Using UPET and PET-OMAD-S, we sought the share of Ru replaced by Co at which the linear thermal expansion coefficient at 300 K of AlRu (CsCl type) comes to 8.48 ×10⁻⁶/K, with a tolerance of 0.06 ×10⁻⁶/K. We can run at 0, 25, 50, 75 and 100 % and at no other setting.

Starting at 75 %, we obtain 8.96 ×10⁻⁶/K. Since the value is too high and one run leaves the direction open, we test 25 % and get 8.49 ×10⁻⁶/K. The target, 8.48 ×10⁻⁶/K, is met within tolerance, and the search ends.